Calculations with PBE in SIESTA are used to find the biaxial strain in the (0001) plane at which Cs2HfTiBr6 (P-3m1) has a volume per atom of 31.7 Å³, to within 0.1 Å³. No settings other than -3, -2, -1 and 0 % were considered in the runs.

At 0 %, the first run yields 32.1 Å³. It is known that stretching a crystal usually gives it more volume. As the current value is too high, -1 % is run next and gives 31.6 Å³. The target is thus met within the tolerance after two runs.